The question considered here is which strain along [010] under uniaxial stress brings the density of MgCd2HgSe4 (Pmm2) to 5.419 g/cm³, to within 0.006 g/cm³. It is answered by calculations in MACE with MACE-MPA-0. Runs were possible at -3, -1.5, 0, +1.5 and +3 % only, and the discussion below is confined to these settings.

At 0 %, the initial calculation yields a value of 5.358 g/cm³. At -1.5 %, the calculation gives 5.388 g/cm³. This setting was selected because the preceding value was too low and because stretching a crystal usually lowers its density.

Drawing a straight line through the two most recent results, the target would be met at approximately -3.0 %. The calculation is therefore made at -3 %, the nearest available setting, and gives 5.421 g/cm³. As this value is within the tolerance of the target, the search is concluded, having required three runs in total.